TiSi (Pnma): adjusting share of Ti replaced by Mg to reach a wanted density of states near the Fermi level

At what share of Ti replaced by Mg does the density of states near the Fermi level of TiSi (Pnma) come to 0.39 states/eV per atom, within 0.01 states/eV per atom? Calculations with LDA in VASP will settle this. The calculations are limited to a fixed set of settings, namely 0, 6.25, 12.5 and 25 %, and no values in between are available.

The first run, at 6.25 %, gives 0.43 states/eV per atom. That is too high, and from one run we cannot tell which way to go. So we try 12.5 % as well, which gives 0.47 states/eV per atom. Since the change went the wrong way, the next run goes to the other side, at 0 %, and yields 0.39 states/eV per atom. The result is close enough to the target of 0.39 states/eV per atom, and no further runs are needed.